At which biaxial strain in its plane does the mean nearest-neighbour distance of VWS4 (single layer) come to 2.375 Å, within 0.002 Å? I answered this with calculations using r2SCAN in the unnamed code. Only 0, +0.8, +1.6 and +2.4 % can be used as settings.

The first run, at +1.6 %, gives 2.380 Å.
I found the value to be too high. As stretching a crystal usually moves its atoms apart, the next setting to try was +0.8 %, and it gave 2.372 Å.
The neighbouring settings +0.8 % and +1.6 % give results on either side of the target of 2.375 Å, and no setting between them is available. Neither result lies within the tolerance. The closest is +0.8 %, with 2.372 Å, and a straight line through both results meets the target near +1.10 %.